The question is which of 10 crystals that contain scandium has a formation energy of −1.029 eV/atom, to within 0.100 eV/atom. We answer it with PBE calculations in VASP 6.6.1, one candidate at a time.

We collect the volume per atom of the candidates, taken from earlier calculations, in the following table.

| candidate | volume per atom (Å³) |
|---|---|
| LaSc2BiO6 (P-3m1) | 15.1 |
| ScMn2CuS4 (P4/mmm) | 16.1 |
| NaLiSc2Se4 (P4/mmm) | 21.2 |
| Sc3Al2N5 (C2/m) | 10.4 |
| ScBSe3 (I-4m2) | 20.8 |
| Sc3Al (P6_3/mmc) | 21.7 |
| Sc3Mn2Pd4Pb6 (Immm) | 22.1 |
| Sc4GaB2N7 (Cm) | 11.7 |
| LuScAl2O6 (R32) | 9.9 |
| ScGaAu (P6_3mc) | 18.7 |

Among crystals that contain scandium, a larger volume per atom mostly goes with a higher formation energy in earlier results. We use this trend to choose the next candidate. The search begins with ScBSe3, which yields −0.650 eV/atom. The value exceeds the target, and we choose ScGaAu, whose volume per atom is smaller at 18.7 Å³. It gives −0.732 eV/atom. A linear estimate from the last two points suggests a volume per atom near 11.1 Å³. The closest remaining candidate is Sc4GaB2N7, at 11.7 Å³, giving −1.049 eV/atom. This crystal therefore matches the target of −1.029 eV/atom, and the search stops after three runs.